# Identification of a crystal with a target formation energy among crystals of four elements

Which of the 8 crystals of four elements has a formation energy of -2.8852 eV/atom? A result within 0.1000 eV/atom is accepted, and the formation energy is obtained for each candidate separately from LDA calculations in VASP.

For all candidates, the mean atomic mass is known in advance. The values are as follows.

```
candidate           mean atomic mass (u)
ZnAlBS4 (I-4)                       33.1
SrMgNb2O6 (P4/mmm)                  39.4
Al3Ga5Sb4As4 (Cm)                   76.0
HfTaCN (P3m1)                       96.4
YSc2InO6 (R3)                       39.0
V2MnCrO8 (C2/m)                     28.1
ReWSe3S (P3m1)                     106.5
MgCdSeS (P3m1)                      61.9
```

Earlier results for crystals of four elements show a tendency for a higher mean atomic mass to go with a higher formation energy, and this tendency guides the search.

1. The first candidate is YSc2InO6, and its formation energy is found to be -3.4208 eV/atom.
2. Since the result falls short of the target, the next candidate should have a higher mean atomic mass. MgCdSeS is chosen (61.9 u), and -0.9735 eV/atom is obtained.
3. A straight line through the last two results puts the target at a mean atomic mass of about 44.0 u. Of the remaining candidates, SrMgNb2O6 comes nearest (39.4 u), and it gives -2.9115 eV/atom.

The crystal sought has thus been found, after three runs.